The question addressed was at which share of Se replaced by S the lattice parameter a of MgSe (wurtzite) attains 4.1621 Å, within 0.0100 Å. It was answered by PET-MAD-S 1.6 calculations performed with UPET. For this search, computations are limited to the settings 0, 33.3, 50, 83.3 and 100 %.

A first calculation was made at 100 %, yielding 4.0273 Å. A value below the target was obtained in the first run, which used a setting at one end of the range. The search is therefore continued on the one remaining side, with 83.3 %. The result is 4.0610 Å. A linear estimate from the two most recent runs gives about 33 %. Since 33.3 % is the nearest available setting, it was used. The result was 4.1603 Å. This lies within the tolerance, and the search is ended.